**Finding the right biaxial strain in the (100) plane for a chosen in-plane stress in Sr2TiRuO6 (P4/mmm)**

The goal is an in-plane stress of 6.72 GPa for Sr2TiRuO6 (P4/mmm), give or take 0.80 GPa. The question is what biaxial strain in the (100) plane gets there. We use PET-OMat-S calculations in UPET to find out. Runs were possible at a fixed set of settings only. These were -2.4, -1.2, +1.2 and +2.4 %.

We start at −1.2 %. The result is −4.03 GPa.

It is known that more stretching needs more tensile stress. With the value too low, the search turns to +1.2 %. The result there is 3.53 GPa.

Fitting a straight line to the last two runs gives about +2.2 %. So the next run is at +2.4 %. It gives 6.69 GPa.

The target is reached, and the search ends after three runs.